At which biaxial strain in the (001) plane does the volume per atom of ZnCu2GeTe4 (I-42m) reach 27.324 Å³, within 0.020 Å³? This is answered here by calculations with r2SCAN in VASP 6.6.1. For reference, the available settings are -0.5, 0, +0.5 and +1 %, and no others.

The first run, at 0 %, gives 27.197 Å³. It is known that stretching a crystal usually gives it more volume. With the current value too low, the next setting to try is +1 %, which yields 27.427 Å³.

The last two points define a straight line that meets the target at about +0.55 %. At +0.5 %, the closest available setting, the value is 27.313 Å³. This lies within the tolerance, so the search ends after three runs.